**The mean nearest-neighbour distance of crystals that contain tungsten compared with a target value**

We look for a crystal with a mean nearest-neighbour distance of 1.89 Å, allowing 0.04 Å, among 13 crystals that contain tungsten. One candidate at a time is calculated with PBEsol in GPAW. The mean atomic mass of each candidate is already known and is listed in the table below.

```
candidate          mean atomic mass (u)
SrWO4 (I4_1/a)                     55.9
WC2 (P6_3/mmc)                     69.3
Co2WSiO7 (Cm)                      40.2
VWC (I-4m2)                        82.3
NbW3 (Cu3Au type)                 161.1
TiW (R-3m)                        115.9
Cu2WSnO6 (R-3)                     52.6
WSi (Cmmm)                        106.0
Ta2NbWGe8 (Pmmm)                  101.6
CoNiW2Si2 (R-3m)                   90.2
PtW2Si5 (P4/mmm)                   87.9
TiWSi4 (F222)                      57.3
WTeO6 (R-3)                        50.9
```

Earlier data on crystals that contain tungsten show a tendency that helps here. Those with a higher mean atomic mass mostly also have a larger mean nearest-neighbour distance, and the next candidate is chosen accordingly.

First calculated is TiWSi4, and the result is 2.51 Å. Because this is too high, we try Co2WSiO7, which has a lower mean atomic mass (40.2 u), and obtain 1.76 Å. The last two points, on a straight line, reach the target at a mean atomic mass near 43.2 u. The nearest candidate still untried is WTeO6 (50.9 u), which gives 1.90 Å. The result for WTeO6, 1.90 Å, meets the target. In total the search needed three runs.